For Co3Si2Ge (Cmmm), which biaxial strain in the (010) plane brings the in-plane stress to 4.10 GPa, within 0.40 GPa? Each trial is a PBEsol calculation in GPAW. The available settings are -2, -1, +1 and +2 %. There are no runs at any other setting.

The first calculation, at -1 %, yields -2.31 GPa.

Current value: too low. The physics says that more stretching needs more tensile stress, so the next setting is +2 %, and it yields 3.96 GPa. That is close enough to 4.10 GPa, within the tolerance, so the search ends after two runs.